Among 9 sheets that contain gallium, we want the one that reaches an ionisation energy of 5.36 eV, within 0.04 eV. We compute the ionisation energy with HSE06 in VASP, one crystal after another. The structures we start from come out of an earlier relaxation with PBE+D3(BJ), not with the method used here.

Earlier calculations already give the band gap of each candidate, so we list them here.

| candidate | form | band gap (eV) |
|---|---|---|
| GaInSeS | 2 layers | 2.043 |
| GaSe | single layer | 2.951 |
| Ga2SeS | 4 layers | 2.254 |
| GaGeTe | single layer | 1.588 |
| GaS | 3 layers | 2.610 |
| Ga5InTe6 | single layer | 2.031 |
| GaInTe2 | 2 layers | 1.442 |
| GaTe | 3 layers | 1.175 |
| GaCuBr4 | single layer | 1.742 |

If we look at earlier results for sheets that contain gallium, a larger band gap mostly comes with a higher ionisation energy. We choose the next candidate with that in mind.

We begin with GaS and get 6.33 eV. That is too high, so we pick a crystal with a smaller band gap: GaGeTe, at 1.588 eV, which gives 5.36 eV. That matches what we want, so this crystal is our answer.